Target: a mean nearest-neighbour distance of 2.450 Å for WSeS (single layer), within 0.001 Å. Variable: biaxial strain in its plane. Method: GFN1-xTB in tblite. The available settings are limited to -2, -1, 0, +1 and +2 %.

First run, at 0 %: 2.456 Å.
The result so far is too high, and stretching a crystal usually moves its atoms apart. This points to -2 %, which gives 2.444 Å.
The last two runs, joined by a straight line, put the target near -1.0 %. The run at -1 %, the closest setting available, gives 2.450 Å.
The target was 2.450 Å. This result is within tolerance, and the search stops here.